Using SIESTA 5.4.2 with LDA, we search for the pressure at which InI (Cmcm) has a lattice parameter c of 4.572 Å, to within 0.010 Å. Runs can be done at 0, 1, 2, 3 and 4 GPa, but not at any setting in between or beyond.

Our starting point is 4 GPa, which gives 4.430 Å.

So far the value is too low. Since pressure usually shortens the lattice parameters, the next setting to try is 3 GPa, which gives 4.469 Å.

A straight line through the last two runs reaches the target at about 0.4 GPa. The nearest available setting is 0 GPa, which gives 4.633 Å.

A linear estimate from the last two runs points to about 1.1 GPa. We use 1 GPa, the nearest setting we can run, and obtain 4.567 Å.

That meets the target of 4.572 Å. The search is complete after four runs.